The task is to find which of 8 crystals of space group P-3m1 has a Debye temperature of 435.92 K, within 5.00 K. The Debye temperature is calculated for one candidate at a time with MACE-MPA-0+D3(BJ) in MACE. We start from the volume per atom of the candidates, taken from earlier calculations and collected in the table below.

```
candidate   volume per atom (Å³)
Al2GaInO6                 10.349
Sc2GaInO6                 12.355
LaLuAl2O6                 12.220
LaIn2PO6                  14.372
LaIn2SbO6                 15.224
BaSr2Hf3O9                14.197
ScGaCu2O4                 12.093
LaIn2AsO6                 14.719
```

The search is guided by a trend seen in earlier results for crystals of space group P-3m1. Those with a larger volume per atom mostly have a lower Debye temperature.

First up is LaIn2PO6, with a result of 358.78 K. Since the value is too low, we pick Sc2GaInO6, whose volume per atom is smaller at 12.355 Å³. The calculation gives 432.58 K. This is the crystal the search was looking for.